Among 8 crystals that contain arsenic, one with a minimum direct gap of 0.89 eV within 0.04 eV is the goal. We compute the minimum direct gap candidate by candidate with SCAN in GPAW. Before these calculations, the crystal structures had been relaxed with r2SCAN.

The following table gives the known mean atomic mass of all candidates.

```
candidate       structure  mean atomic mass (u)
Ga2InAs2P            Imm2                 72.51
LiAsCl6               R-3                 36.82
LiAsH6                R-3                 10.99
AlInAs2             P-4m2                 72.91
Al4In2Sb3As3           Cm                 77.30
Ga3In3As5P           Pmm2                 79.93
AlAs          zinc blende                 50.95
ScAg2AsS4            P2/m                 57.98
```

Among crystals that contain arsenic, a higher mean atomic mass mostly goes with a smaller minimum direct gap, as earlier results show. The search uses this to pick candidates.

A calculation for Ga2InAs2P, the first candidate, yields 0.81 eV.

To raise the result, the next candidate is ScAg2AsS4, whose mean atomic mass of 57.98 u is lower. It gives 0.86 eV.

This crystal is the one the search looks for, so the search ends.